The aim is to find, among 12 crystals that contain indium, one with an effective hole mass of 0.494 mₑ within 0.100 mₑ. Candidates are calculated one after the other with mBJ in VASP 6.6.1. Before these calculations, all structures had been relaxed with PBE. Earlier calculations give the band gap for every candidate, as shown in the following table.

| candidate | band gap (eV) |
|---|---|
| ScIn3O6 (P-3m1) | 2.73 |
| AlGaIn2O6 (R3) | 3.81 |
| Al3Ga2InP6 (Cm) | 2.32 |
| Al3InO6 (Cm) | 4.91 |
| YSc2InN4 (I4/mmm) | 1.45 |
| AlIn5P6 (Pm) | 1.67 |
| YSc4Al4InN10 (P-1) | 1.91 |
| In4SbAsP2 (P-42m) | 0.44 |
| VInSi2O8 (I-4m2) | 1.75 |
| In4AsP3 (Cc) | 1.15 |
| TaInSn2O6 (P4/mmm) | 2.54 |
| YSc2InN4 (P4mm) | 1.40 |

The choice is guided by earlier results for crystals that contain indium, in which a larger band gap mostly coincides with a larger effective hole mass. The search begins with VInSi2O8. Its effective hole mass is 2.539 mₑ. The result exceeds the target. The next candidate therefore has a smaller band gap: In4AsP3 (1.15 eV), which gives 0.237 mₑ. A linear estimate from the last two results places the target near a band gap of 1.22 eV. The closest remaining candidate is YSc2InN4 (P4mm), at 1.40 eV, with 0.477 mₑ. The crystal matches the target value 0.494 mₑ within the tolerance, which ends the search.